For Sb4Se3S3 (P2_1/m) we search for the share of Se replaced by Te that gives a volume per atom of 27.34 Å³ within 0.10 Å³. Each run is a PBE+D3(BJ) calculation in VASP 6.6.1. The setup allows runs at 0, 16.7, 66.7, 83.3 and 100 % and at nothing in between.

The first run, at 83.3 %, gives 27.55 Å³. That is too high, and a single run does not tell us which way to go, so we make a second run at 66.7 %. It gives 26.96 Å³. The search ends without a match. The target of 27.34 Å³ lies between the results for 66.7 % and 83.3 %, which are neighbouring settings, but neither result is within the tolerance. The closer one is 83.3 %, with 27.55 Å³. A straight line between the two results reaches the target at about 77 %.